Question: which of 10 crystals that contain germanium has an effective electron mass of 0.418 mₑ, within 0.020 mₑ? The effective electron mass is calculated with AM05 in SIESTA, one candidate at a time. Relaxation of the structures was done earlier, with r2SCAN. Earlier calculations give the band gap of each candidate:

| candidate | structure | band gap (eV) |
|---|---|---|
| In2Ge3O6 | I4/mmm | 0.6 |
| Ba2MgGe2O7 | P-42_1m | 3.8 |
| ZrSi2GeO8 | P3m1 | 4.6 |
| GeC7 | Cm | 1.5 |
| HfSi2GeO8 | P3m1 | 4.6 |
| SiGeO4 | P6_3mc | 4.4 |
| TiSiGeO6 | P2 | 4.2 |
| Ba2ZnGe2O7 | P-42_1m | 3.4 |
| ZrGeO4 | Pmn2_1 | 1.8 |
| Mg2GeSnO6 | Cc | 2.1 |

Earlier results for crystals that contain germanium show that a larger band gap mostly goes with a larger effective electron mass. This guides the choice.

1. The search starts with HfSi2GeO8. The result is 0.792 mₑ.
2. Too high. Next is a crystal with a smaller band gap, Ba2MgGe2O7 at 3.8 eV. Result: 0.400 mₑ.

This is the crystal searched for. The search ends.